The task is to find which of 9 crystals that contain oxygen has a band gap of 0.95 eV, within 0.20 eV. The band gap is computed with PBE in GPAW, one candidate at a time.

Earlier calculations give the following values of formation energy for the candidates:

| candidate | structure | formation energy (eV/atom) |
|---|---|---|
| HfZn2SiO6 | R3 | -2.28 |
| YNbS2O2 | P-4m2 | -1.63 |
| Ba3ZrNbSnO9 | Amm2 | -2.74 |
| Ru3PbO8 | Cmmm | -0.95 |
| BaSrHfSnO6 | I-4 | -2.76 |
| Hf3N2O3 | Cmc2_1 | -2.60 |
| MgTiO3 | C2/c | -2.87 |
| Al4Si2GeSnO14 | Cm | -2.45 |
| Zn3SiO5 | R3m | -1.66 |

We rely on a trend seen earlier for crystals that contain oxygen: where the formation energy is higher, the band gap is mostly smaller. This helps decide which candidate comes next. First up is YNbS2O2, with a calculated band gap of 0.16 eV. To bring the value up toward the target, we try a lower formation energy. Zn3SiO5, at -1.66 eV/atom, gives 1.05 eV. Done after two runs: Zn3SiO5 comes out at 1.05 eV, within tolerance.